Find one of 13 crystals that contain niobium whose formation energy is −0.3568 eV/atom, within 0.0700 eV/atom. You compute the candidates one after another using PBEsol in the unnamed plane-wave code.

For each candidate you already know the mean atomic mass, as listed here.

| candidate | structure | mean atomic mass (u) |
|---|---|---|
| TaNbCN | Pmm2 | 75.0 |
| Li2NbSbO6 | P4/m | 32.5 |
| NbWC | R3m | 96.3 |
| HfTaNbRu3 | P4mm | 125.9 |
| NbRu2PbO6 | P4/mmm | 59.8 |
| Li4TaNb2BiO12 | R3 | 39.8 |
| TaNb3Se8 | P2/m | 91.0 |
| TaNb3Cr8 | P3m1 | 73.0 |
| ZrTiNbN3 | P3m1 | 45.7 |
| TiTaNb2C4 | P4mm | 57.8 |
| NbPS4 | I-4 | 42.0 |
| Ta5Nb3N8 | Amm2 | 81.0 |
| HfTaNb2N4 | P-6m2 | 75.2 |

Past results for crystals that contain niobium guide the search. In these crystals a higher mean atomic mass mostly means a higher formation energy.

HfTaNb2N4 comes first, with a formation energy of −1.4196 eV/atom. To raise the value, you take HfTaNbRu3, with a higher mean atomic mass (125.9 u), and obtain −0.3991 eV/atom. The value is close enough to −0.3568 eV/atom, so this crystal is the answer.